We have 14 crystals of three elements. We look for one with a density of 6.563 g/cm³, within 0.100 g/cm³. Each candidate is calculated separately with r2SCAN, using the unnamed code.

The mean atomic mass of each candidate is already known. It is listed below.

| candidate | structure | mean atomic mass (u) |
|---|---|---|
| TiNbSi4 | F222 | 42.2 |
| VCu3O4 | I-42m | 38.2 |
| MgHgS2 | R3m | 72.3 |
| Cd4SeS3 | P3m1 | 78.1 |
| CaReF6 | R-3m | 42.5 |
| BaCd2Sb2 | P-3m1 | 121.1 |
| TiAl2Pt | P3m1 | 74.2 |
| Ti3Ni2Mo | P4/mmm | 59.5 |
| LiHgSi12 | P6/mmm | 38.9 |
| InAu6Sn | P-6m2 | 176.9 |
| Zn3Se2S | P3m1 | 64.4 |
| Al4CuAg | Cmme | 46.6 |
| VSnO2 | R-3m | 50.4 |
| La4BiSb3 | Pm-3m | 141.2 |

For crystals of three elements, earlier results link the two properties: a higher mean atomic mass mostly comes with a higher density. This tells us which candidate to try.

We start with MgHgS2. The result is 4.939 g/cm³. The value is below the target. The next candidate should have a higher mean atomic mass. We take Cd4SeS3, whose mean atomic mass is 78.1 u. The result is 4.945 g/cm³. Too low. We move to a higher mean atomic mass and choose La4BiSb3 (141.2 u). This gives 6.566 g/cm³. The search ends here, since this crystal is the one we looked for.